The volume per atom of Al2GaAs2P (Cm) is to reach 24.341 Å³, within 0.200 Å³, by a suitable choice of share of As replaced by Sb. Calculations with MACE-MPA-0+D3(BJ) in MACE 0.3.16 find it. The search is restricted to 0, 25, 50, 75 and 100 %, since no other settings can be run.

Start at 0 %: the result is 21.886 Å³. Result of the first run: too low, at the end of the range. Hence the search continues on the one remaining side, with 50 %, which gives 23.494 Å³. A straight line through the last two runs reaches the target at about 76 %. The nearest available setting is 75 %, which gives 24.371 Å³. This is within the tolerance, and the search stops here, after three runs.